# Search over thickness of a film with (010) faces for a target band gap of InAlN2 (Pna2_1)

To find out which thickness of a film with (010) faces brought the band gap of InAlN2 (Pna2_1) to 1.740 eV (within 0.006 eV), I did a series of calculations in VASP 6.6.1 with r2SCAN. Runs were possible at 6.6, 10, 13.3 and 16.6 Å and at no other settings.

My first run was at 13.3 Å. It gave 1.699 eV. This was too low. With only one result I could not tell which way to move, so the second run was at 10 Å, giving 1.637 eV. The last step had gone the wrong way, so the next run was at 16.6 Å, on the other side. It gave 1.737 eV. Since that was close enough to 1.740 eV, no further runs were needed.